At which biaxial strain in the (0001) plane does the volume per atom of Mn3SnN (R-3m) reach 12.897 Å³, within 0.020 Å³? Calculations with PBE in the unnamed code answer this. The available settings are 0, +0.8, +1.6 and +2.4 %, and no other values can be run.

We start at 0 %. The result is 12.603 Å³. It is known that stretching a crystal usually gives it more volume. Since the value so far is too low, this points the search toward +0.8 %, and that setting gives 12.753 Å³.

The linear estimate from the last two runs is about +1.57 %. The closest setting we can use is +1.6 %, and there the result is 12.902 Å³. This is within the tolerance of the target, so the search ends here.